Here we search 13 crystals that contain indium for an effective electron mass of 0.333 mₑ within 0.020 mₑ. We run PBEsol calculations in VASP 6.6.1, one candidate after the other.

Before starting, it helps to look at what is already known. The band gap of each candidate has been calculated before and is given below.

<table>
<tr><th>candidate</th><th>band gap (eV)</th></tr>
<tr><td>Cs2InAgF6 (Fm-3m)</td><td>1.9</td></tr>
<tr><td>ScGaInN3 (Pm)</td><td>1.0</td></tr>
<tr><td>Al3In3WO12 (R3)</td><td>2.8</td></tr>
<tr><td>Sc4GaInN6 (Pmmm)</td><td>0.9</td></tr>
<tr><td>RbSrInP2 (P-4m2)</td><td>0.4</td></tr>
<tr><td>Sc3GaIn2N6 (Pm)</td><td>1.4</td></tr>
<tr><td>AlInF6 (R-3)</td><td>5.2</td></tr>
<tr><td>TaInSn2O6 (Fm-3m)</td><td>1.9</td></tr>
<tr><td>Al3In3SbAs2P3 (Cm)</td><td>0.7</td></tr>
<tr><td>ScAl6InN8 (Cm)</td><td>2.5</td></tr>
<tr><td>ScInB2S6 (R-3)</td><td>1.2</td></tr>
<tr><td>Sc2Ga3In3O12 (R3)</td><td>2.5</td></tr>
<tr><td>ZnIn4P4S (R3m)</td><td>0.5</td></tr>
</table>

Earlier results for crystals that contain indium suggest a trend: a larger band gap usually comes with a larger effective electron mass. The choice of candidates follows this trend.

1. The search starts at Sc2Ga3In3O12, and the effective electron mass we obtain is 0.278 mₑ.
2. Too low. We therefore choose Al3In3WO12, with a larger band gap of 2.8 eV, and obtain 0.347 mₑ.

So this crystal fits the target within the tolerance, and we stop here.